For ZrHfS4 (single layer), the band gap depends on the biaxial strain in its plane. The search seeks a band gap of 1.212 eV, within 0.020 eV. The calculations use CP2K 2026.2 with PBE. Calculations are available only at 0, +1.5, +3 and +6 %.

The first run is made at +3 %. The result is 1.525 eV. This lies above the target. To find the direction, a run at +1.5 % follows. It yields 1.382 eV. A linear estimate from the last two runs puts the target near −0.3 %. The closest setting is 0 %, which gives 1.222 eV. This is within the tolerance, and the search ended.